We search for the biaxial strain in its plane that brings the film height of SnSeS (single layer) to 2.948 Å, allowing 0.020 Å, using PBE in VASP. Calculations can be done at 0, +1.5, +3 and +6 % only, which sets the resolution of the answer.

A first run at 0 % yields 3.074 Å. Run one was made at the edge of the available settings. Its value was too high, which leaves settings on one side only. Setting +3 % comes next and gives 2.997 Å. Drawing a straight line through the last two points gives about +4.9 %. The nearest setting we can use, +6 %, yields 2.916 Å. No setting meets the tolerance. The target of 2.948 Å lies between the results for +3 % and +6 %, which are neighbouring settings, but neither is close enough. The nearer one is +6 %, with 2.916 Å. A straight line between the two results reaches the target at about +4.8 %.